The aim of this search is to find the strain along [110] under uniaxial stress at which the longitudinal speed of sound of GaAlN2 (P4/mmm) reaches 9.244 km/s, within 0.008 km/s. The question is answered with PBEsol calculations in Quantum ESPRESSO. Runs can be carried out only at -1.5, -0.75, 0, +0.75 and +1.5 %, so the answer has to be found among these settings.

Starting at +1.5 %, the calculation returns 9.107 km/s. The search began at one of the two extreme settings, and the value obtained there was too low. This leaves only the settings on a single side as options, and +0.75 % was run next. It gave 9.154 km/s. By a linear estimate from the two most recent runs, the target lies at about -0.69 %. The calculation at the nearest available setting, -0.75 %, gives 9.239 km/s. With 9.239 km/s at -0.75 %, the target of 9.244 km/s is met, after three runs in total.

The following table gathers the runs described above and gives them in the order in which they were done.

| strain (%) | longitudinal speed of sound (km/s) |
|---|---|
| 1.5 | 9.107 |
| 0.75 | 9.154 |
| -0.75 | 9.239 |